### Search over biaxial strain in the (0001) plane for a given volume per atom in Ti2Ga (P6_3/mmc)

The aim is to find the biaxial strain in the (0001) plane at which the volume per atom of Ti2Ga (P6_3/mmc) comes to 14.72 Å³, within 0.05 Å³, using LDA calculations in Quantum ESPRESSO. Calculations can be carried out only at the following settings: -4.5, -3, -1.5 and 0 %.

The first run, at 0 %, gives 15.05 Å³. Physically, stretching a crystal usually gives it more volume. The value so far being too high, the next run uses -1.5 % and produces 14.73 Å³. Here the result falls within the tolerance, which concludes the search.